## Identifying, among films that contain oxygen, a crystal with the required electron affinity

To identify, among 14 films that contain oxygen, a crystal with an electron affinity of 3.5 eV to within 0.1 eV, PBEsol calculations in Quantum ESPRESSO are carried out for one candidate after another. The table below lists the band gap of each candidate, taken from calculations carried out previously.

| candidate | crystal structure | film | band gap (eV) |
|---|---|---|---|
| YAlO3(100) | Pnma | 8.0 Å | 3.52 |
| Al2CO(11-20) | P-6m2 | 3.5 Å | 2.19 |
| Y2HfGeO7(010) | Cm | 4.6 Å | 3.19 |
| Sc2BiBrO4(101) | – | 7 Å, O at the surface | 2.83 |
| Ba2ZrO4(001) | I4/mmm | 13.4 Å | 2.92 |
| PbHBrO(100) | Pnma | 10.9 Å | 2.73 |
| NaHO(010) | P2_1/m | 6.7 Å | 2.70 |
| Sc2O3(100) | C2/m | 11.3 Å | 3.72 |
| Sr2ScVO6(100) | I4/m | 11.1 Å | 1.70 |
| Mg4ZnO5(110) | C2/m | 8.5 Å | 1.78 |
| TaNbO5(010) | Cm | 3.8 Å | 2.77 |
| Sr2MgWO6(100) | I4/m | 8.3 Å | 1.87 |
| LaClO(100) | P4/nmm | 8.1 Å | 4.27 |
| In2O3(100) | Pbcn | 4.0 Å | 0.98 |

Earlier results for films that contain oxygen show that those with a larger band gap mostly have a smaller electron affinity, and this guides the choice of candidate.

For Sc2O3(100), the first crystal calculated, the electron affinity is 2.8 eV. The next candidate, Y2HfGeO7(010), has a smaller band gap, namely 3.19 eV, since the last result was too low. Its value is 1.8 eV. With Y2HfGeO7(010), the value has moved in the wrong direction, so factors other than the band gap must play a part. The search goes on. Being too low, the result points towards a smaller band gap. The choice falls on Sr2MgWO6(100) (1.87 eV), which gives 3.5 eV. As the value lies within the tolerance of the target, this crystal is the one sought, found after three runs.